# Finding the pressure that gives Sn4TeSeS2 (Pm) its wanted lattice parameter b

Calculations with PBEsol in the unnamed plane-wave code tell us at which pressure the lattice parameter b of Sn4TeSeS2 (Pm) equals 4.072 Å within 0.004 Å. The available runs use 0, 1.5, 3 and 6 GPa, and nothing lies in between.

We start at 0 GPa and obtain 4.119 Å.

At this point the value is too high. The next run uses 1.5 GPa, because pressure usually shortens the lattice parameters, and it gives 4.095 Å.

A linear estimate from the last two runs puts the target near 2.9 GPa. We run the nearest available setting, 3 GPa, and obtain 4.074 Å.

The result falls within the tolerance, which completes the search.

All runs from the steps above appear in the table below, in the sequence in which they take place.

| pressure (GPa) | b (Å) |
|---|---|
| 0 | 4.119 |
| 1.5 | 4.095 |
| 3 | 4.074 |